The aim was to find the pressure at which the density of Si3GeC2 (Cmc2_1) reached 4.00 g/cm³, within 0.02 g/cm³. This was answered with PBEsol calculations in GPAW. Only the settings 0, 4, 8 and 16 GPa were available for the runs.

The search began at 4 GPa, which gave 3.94 g/cm³. The result up to this point was too low, and pressure raises the density. The search therefore went on with 8 GPa, which gave 4.04 g/cm³. Neither 4 GPa nor 8 GPa, adjacent among the available settings, gave a result within the tolerance, although 4.00 g/cm³ lay between their results. Interpolating linearly between the two suggested about 6.4 GPa. The better result came from 8 GPa, with 4.04 g/cm³.